Target mean nearest-neighbour distance of CaAl2O4 (P2_1/m) reached through the thickness of a film with (010) faces

The thickness of a film with (010) faces at which the mean nearest-neighbour distance of CaAl2O4 (P2_1/m) reaches 1.936 Å, within 0.001 Å, is sought by calculations with PET-OMat-S in UPET. No settings other than 3.8, 5.7, 7.5 and 9.4 Å were considered in the runs.

The search is started at 5.7 Å, which gives 1.945 Å.

This is too high, and the direction of the required change is not known from one run, so a second run is made at 3.8 Å. It gives 1.936 Å. The target is thus met within the tolerance after two runs.